**Finding the pressure at which Ni4Si3Ge (Pm) reaches a target mean nearest-neighbour distance**

Target: a mean nearest-neighbour distance of 2.3042 Å for Ni4Si3Ge (Pm), within 0.0020 Å. Setting to vary: pressure. Each value is calculated with PBE in VASP 6.6.1. The setting is limited to a fixed set. It can take 0, 4, 8 and 16 GPa, and nothing in between.

The first run is at 16 GPa. It gives 2.2574 Å. The value so far is too low. Since pressure usually brings the atoms closer together, the next setting is 4 GPa. It gives 2.2904 Å.

The last two runs define a straight line. It meets the target at roughly -1.0 GPa. At 0 GPa, the nearest setting, we get 2.3039 Å. The tolerance is met, and no further run is needed.